The aim of this part of the work was to locate the biaxial strain in the (010) plane for which the density of Zn3Pt3Sn2 (Pmm2) equals 12.21 g/cm³ within a tolerance of 0.02 g/cm³. The calculations were carried out with PET-MAD-S 1.6 in UPET. Since runs are possible only at -2, -1, 0, +1 and +2 %, the answer is restricted to these values.

At 0 %, the initial run gives 12.35 g/cm³. It is known that stretching a crystal usually lowers its density. As the current result was too high, this pointed to +1 % as the next setting, and the run there gave 12.27 g/cm³. A straight line through the last two results reaches the target at about +1.7 %. The nearest available setting is +2 %, which gives 12.17 g/cm³. The search closed without success. Of the two adjacent settings +1 % and +2 %, whose results enclose the target of 12.21 g/cm³, +2 % comes nearer with 12.17 g/cm³, but still lies outside the tolerance, as does the other. Interpolating linearly between them gives about +1.6 % for the target.